Finding which of the 10 crystals of four elements has a transverse speed of sound of 2.58 km/s, within 0.07 km/s, meant calculating the candidates one after the other, which I did with PET-OMat-S in UPET.

Each candidate's mean nearest-neighbour distance was already available from earlier calculations, and the table below lists them.

```
candidate    structure  mean nearest-neighbour distance (Å)
Li2TaPO6           R-3                                1.802
In4SbAsP2        P-4m2                                2.650
MnFe2Ni5Pd4       P4mm                                2.566
CoIr2RuSi8        P2/m                                2.382
TiTaCoRu          P4mm                                2.642
ZrHf4NbN6         P3m1                                2.248
In4Sb2PN           R3m                                2.542
TiV2WO8             P2                                1.922
NiCuAuPt          Pmm2                                2.646
Hf2NiPtSn2         R3m                                2.666
```

Since earlier results for crystals of four elements show that a larger mean nearest-neighbour distance mostly comes with a lower transverse speed of sound, I let this guide the choice.

1. To begin with I took In4Sb2PN, which gave 1.22 km/s.
2. Being too low, the result pointed to a crystal with a smaller mean nearest-neighbour distance. That was ZrHf4NbN6, at 2.248 Å, with a result of 3.38 km/s.
3. The last two results, joined by a straight line, point to a mean nearest-neighbour distance of about 2.357 Å. Among the remaining crystals CoIr2RuSi8 is closest, with 2.382 Å, and it gave 2.56 km/s.

That matches 2.58 km/s, so this crystal is the one the search was after.